Finding the biaxial strain in the (0001) plane at which ZrTe2 (CdI2 type) reaches a given mean nearest-neighbour distance

ZrTe2 (CdI2 type): which biaxial strain in the (0001) plane gives a mean nearest-neighbour distance of 2.885 Å, to within 0.001 Å? Calculations with PBE+D3(BJ) in VASP 6.6.1 should answer this. Calculations are limited to the settings -0.5, 0, +0.5 and +1 %.

Run 1, at +1 %, gives 2.894 Å. As the value is too high and stretching a crystal usually moves its atoms apart, the search moves to +0.5 %. This gives 2.891 Å.

The last two runs, joined by a straight line, meet the target at roughly −0.50 %. Using −0.5 %, the nearest available, gives 2.885 Å. This is close enough to 2.885 Å, so the search ends here, after three runs.